# The elastic constant C44 of crystals of space group P4/mmm that contain carbon and a search for a target value

The task is to find which of 12 crystals of space group P4/mmm that contain carbon comes to an elastic constant C44 of 166.3 GPa, allowing 5.0 GPa. The candidates are calculated with PET-OMat-S in UPET 0.3.1, one at a time. Earlier calculations give the formation energy for every candidate, as shown in the following table.

```
candidate,formation energy (eV/atom)
Sc6AlGaC2,-0.65
Mn6Co2CN,-0.08
NbWC2,-0.12
Hf2CN,-1.47
HfTaC2,-0.85
Na4Mg2CS2,-0.16
Ti6AlGaC2,-0.64
Mg6Zn2CN,-0.10
Mn6AlAuC2,-0.16
TaWCN,-0.24
TaVCN,-0.78
TiVC2,-0.68
```

Among crystals of space group P4/mmm that contain carbon, the elastic constant C44 has mostly been found to decrease as the formation energy becomes higher in earlier results, so this helped decide which candidate to try next.

1. The search starts with TaWCN, which gives 89.1 GPa.
2. The result lies below the target, so HfTaC2 is tried next, as its formation energy is lower (-0.85 eV/atom). It gives 168.6 GPa.

This matches the target of 166.3 GPa within the tolerance, so the search among the crystals ends here.